**Setting the band gap of SrSnO3 (Pnma) through the strain along [010] under uniaxial stress**

The strain along [010] under uniaxial stress is sought at which the band gap of SrSnO3 (Pnma) reaches 1.80 eV, within 0.01 eV. This is answered by calculations with PBE in Quantum ESPRESSO 7.5. Runs are possible only at -1, 0, +1 and +2 %.

A first run at 0 % gives 1.76 eV. Too low a value is obtained. One run does not show the direction. A second run is therefore made at -1 %, with 1.80 eV. With this, the tolerance is met after two runs. No further runs are made.